## Which of the crystals of three elements has the volume per atom we need

The question was which of 14 crystals of three elements has a volume per atom of 33.728 Å³, to within 0.600 Å³. I calculated the volume per atom for one candidate at a time with PBE in CP2K 2026.2.

The mean atomic mass of each candidate, which was already available, is shown in the table that follows.

```
candidate,structure,mean atomic mass (u)
Sr2ZnS3,Pnma,56.1
SrHgTe2,R-3m,135.9
Nb2PbO6,R3,54.3
TiSiGe2,P-4m2,55.3
ZrHfO4,Cmmm,55.6
NaCoO2,R3m,28.5
TiGe2O6,C222,32.1
Zr2Si3Ge,C2/m,56.6
LuOs3B2,P6/mmm,127.9
Ti2Nb3N5,P-6m2,44.4
Hf5P4C,I4/m,102.8
Sc3InN4,C2/c,38.2
GaIn5P6,P31m,69.1
NaInS2,R-3m,50.5
```

For crystals of three elements, previous results suggest that where the mean atomic mass is higher, the volume per atom is mostly larger too. I let that guide the search.

I started with Zr2Si3Ge, which came out at 17.314 Å³.

Since the result is below the target, I picked SrHgTe2, whose mean atomic mass is higher, at 135.9 u. It came out at 33.988 Å³.

This crystal fits the target, so no further candidates needed checking.